Which of these 14 crystals that contain boron has an elastic constant C11 of 341.4 GPa, give or take 20.0 GPa? We go through them one by one, computing the elastic constant C11 with PBE in the unnamed plane-wave code. Here is the formation energy for each candidate, taken from earlier calculations:

```json
[
  {"candidate": "AlBP2", "structure": "P3m1", "formation energy (eV/atom)": -0.2232},
  {"candidate": "GaBPN", "structure": "P3m1", "formation energy (eV/atom)": -0.3903},
  {"candidate": "AlBSb2", "structure": "R3m", "formation energy (eV/atom)": 0.3008},
  {"candidate": "Al2B2AsPN2", "structure": "P3m1", "formation energy (eV/atom)": -0.6330},
  {"candidate": "BN", "structure": "wurtzite", "formation energy (eV/atom)": -1.1573},
  {"candidate": "Mg6Zn2BN", "structure": "P4/mmm", "formation energy (eV/atom)": -0.0174},
  {"candidate": "GaInBAs3", "structure": "P3m1", "formation energy (eV/atom)": 0.0665},
  {"candidate": "In3BAs2P2", "structure": "R3m", "formation energy (eV/atom)": 0.0178},
  {"candidate": "Zr3NbB8", "structure": "P6/mmm", "formation energy (eV/atom)": -0.9490},
  {"candidate": "In2BSb2P", "structure": "P3m1", "formation energy (eV/atom)": 0.2159},
  {"candidate": "InBSbAs", "structure": "R3m", "formation energy (eV/atom)": 0.1356},
  {"candidate": "InBAsP", "structure": "P-4m2", "formation energy (eV/atom)": 0.1168},
  {"candidate": "B2Te5", "structure": "I4/m", "formation energy (eV/atom)": 0.1985},
  {"candidate": "Y2ScBN4", "structure": "I4/mmm", "formation energy (eV/atom)": -0.6346}
]
```

What guides the choice is a trend in earlier results for crystals that contain boron: where the formation energy is higher, the elastic constant C11 is mostly lower. The first candidate is In2BSb2P, with an elastic constant C11 of 78.3 GPa. We're below the target, so we pick GaBPN, whose formation energy of -0.3903 eV/atom is lower. That gives 335.1 GPa. So this is the crystal we were looking for.